Find the strain along [0001] under uniaxial stress for which the uniaxial stress of AlN (wurtzite) equals 1.9 GPa, within 0.4 GPa. The calculations use MEAM and run in LAMMPS. The allowed settings are -1.6, -0.8, +0.8 and +1.6 %. We cannot run a calculation at any other setting.

The first run is at +1.6 %. It gives 4.0 GPa.

The value so far is too high. We know that more stretching needs more tensile stress. So the next setting is -0.8 %, on the side this points to. It gives -1.9 GPa.

A straight line through the last two runs reaches the target at about +0.75 %. The nearest setting available is +0.8 %. It gives 2.0 GPa.

The target of 1.9 GPa is reached within the tolerance. The search ends after three runs.